The lattice parameter a of SnO2 (Pbcn) should come to 4.74 Å, within 0.03 Å. The share of Sn replaced by Si that achieves this is sought with PBEsol in VASP. At 0, 25, 50, 75 and 100 % a run is possible, and at no other setting.

A first calculation at 50 % returns 4.47 Å. The value falls short of the target. To find the direction, a second run is made at 0 %. Result: 4.75 Å.

Close enough to 4.74 Å. The search stops after two runs. Interpolation between the runs puts exactly 4.74 Å at roughly 1.8 %.